Which pressure brings the lattice parameter c of NbN (WC type) to 2.8750 Å, within 0.0010 Å? Calculations with PET-OMat-S in UPET can answer this. No settings other than 0, 4, 8 and 12 GPa can be used for the runs.

At 0 GPa, the calculation gives 2.8942 Å.

Because pressure usually shortens the lattice parameters, and the current value is too high, the appropriate next step is 8 GPa. The run there gives 2.8750 Å.

This agrees with 2.8750 Å within the tolerance, so no further runs are needed.